**Crystals of space group R3c and their elastic constants C11: finding the one we needed**

The question was which of 12 crystals of space group R3c had an elastic constant C11 of 306.2 GPa, within 10.0 GPa. We calculated the elastic constant C11 one candidate at a time, with MACE-MPA-0 in MACE.

From earlier calculations we already had the formation energy of each candidate, listed below.

| candidate | formation energy (eV/atom) |
|---|---|
| ZnSiO3 | -2.1490 |
| LiTaS3 | -0.9309 |
| ScTiO3 | -3.3075 |
| Ag3PO3 | -0.9192 |
| LuGaO3 | -2.8748 |
| YGaO3 | -2.8029 |
| LiTaSe3 | -0.7308 |
| ScGaO3 | -2.8042 |
| MgPbO3 | -1.7566 |
| InBiC3N6 | 0.0317 |
| GaInSe3 | -0.4162 |
| GaInS3 | -0.4885 |

Earlier results for crystals of space group R3c showed that those with a higher formation energy mostly had a lower elastic constant C11. We used that to guide the choice.

The search began with MgPbO3, at 223.4 GPa. That was too low, so the next crystal had a lower formation energy. It was YGaO3, with -2.8029 eV/atom, and it gave 278.6 GPa. With the result below the target, we chose ScGaO3, which had a lower formation energy at -2.8042 eV/atom, and got 303.6 GPa. So this was the crystal we had been looking for.